We look for the thickness of a hydrogen-capped film with (11-20) faces that brings the ionisation energy of SiC (wurtzite) to 5.48 eV. A deviation of 0.02 eV is allowed. The method is PBE, in VASP. The available settings are 4.6, 6.2, 7.7 and 9.3 Å, and no others.

The first run is at 7.7 Å. It gives 5.15 eV. The result is too low. To find which way to go, the next run is at 6.2 Å. It gives 5.28 eV.

The last step helped, but more is needed. So the next run is at 4.6 Å. It gives 5.48 eV. This is within the tolerance of the target value. We stop here after three runs.